## Screening crystals of the WC type for a given maximum zone-centre phonon frequency without LO shift

Among 12 crystals of the WC type, one is sought whose maximum zone-centre phonon frequency without LO shift equals 93 cm⁻¹ within 20 cm⁻¹. Each candidate is calculated in turn with r2SCAN in the unnamed code.

For each candidate, the volume per atom has already been calculated. These values are given in the table that follows.

| candidate | volume per atom (Å³) |
|---|---|
| VN | 8.48 |
| InCd | 24.38 |
| MgRu | 15.13 |
| TiSe | 17.10 |
| LiPt | 13.63 |
| AlN | 8.78 |
| NbP | 16.02 |
| InPd | 18.34 |
| NbC | 11.60 |
| MoN | 10.07 |
| MoC | 10.34 |
| InHg | 25.91 |

Among crystals of the WC type, a larger volume per atom has mostly gone with a lower maximum zone-centre phonon frequency without LO shift in earlier results, and the search makes use of this. For the first candidate, MgRu, the calculated maximum zone-centre phonon frequency without LO shift is 326 cm⁻¹. The value exceeds the target. The next choice is InCd, which has a larger volume per atom of 24.38 Å³, and the calculation gives 104 cm⁻¹. That result is within the tolerance, so this is the crystal that was sought.